### Matching a target mean nearest-neighbour distance among crystals that contain hafnium

Which of 12 crystals that contain hafnium has a mean nearest-neighbour distance of 2.0977 Å, within 0.0300 Å? The mean nearest-neighbour distance is calculated with PBE in Quantum ESPRESSO, one candidate at a time. Already known for all candidates is the mean atomic mass, listed below.

<table>
<tr><th>candidate</th><th>structure</th><th>mean atomic mass (u)</th></tr>
<tr><td>HfSi2SnO8</td><td>P-1</td><td>40.1</td></tr>
<tr><td>ZrHfSi2</td><td>P2_1/m</td><td>81.5</td></tr>
<tr><td>Zr3Hf2VN6</td><td>P3m1</td><td>63.8</td></tr>
<tr><td>Zr2HfN3</td><td>C2/m</td><td>67.2</td></tr>
<tr><td>ZrHfTiN3</td><td>Imm2</td><td>59.9</td></tr>
<tr><td>ZrHf3V2Re6</td><td>P3m1</td><td>153.8</td></tr>
<tr><td>HfTi2Si2</td><td>I4/mmm</td><td>66.1</td></tr>
<tr><td>La4HfTi3O14</td><td>R-3m</td><td>50.1</td></tr>
<tr><td>HfTiSiGeO8</td><td>I-4m2</td><td>37.9</td></tr>
<tr><td>ZrHfN2</td><td>P3m1</td><td>74.4</td></tr>
<tr><td>CaHfO2F2</td><td>R3m</td><td>48.1</td></tr>
<tr><td>HfTiO4</td><td>I-4m2</td><td>48.4</td></tr>
</table>

Earlier results for crystals that contain hafnium show that those with a higher mean atomic mass mostly have a larger mean nearest-neighbour distance, which helps guide the choice. We start with Zr2HfN3. Its mean nearest-neighbour distance comes out at 2.2652 Å. The result is above the target. Moving to a lower mean atomic mass, we try La4HfTi3O14 (50.1 u), which gives 2.0856 Å. This is the crystal we were looking for, found after two runs.